For Tl4Pt (Im-3m), the task is to tune the pressure until the change in volume per atom is −6.5 %, within 0.2 %. Each setting is calculated with PET-OMAD-S in UPET 0.3.1. Only the settings 1, 2, 3 and 4 GPa are available for runs.

The first run, at 3 GPa, gives −5.1 %.

Too high, and with one run we do not know in which direction to change the setting. The second run, at 2 GPa, gives −3.5 %.

Taking a straight line through the last two runs, we expect the target near 3.9 GPa. The run at 4 GPa, the nearest setting available, gives −6.5 %.

The target is met at 4 GPa with −6.5 %. In total the search needed three runs.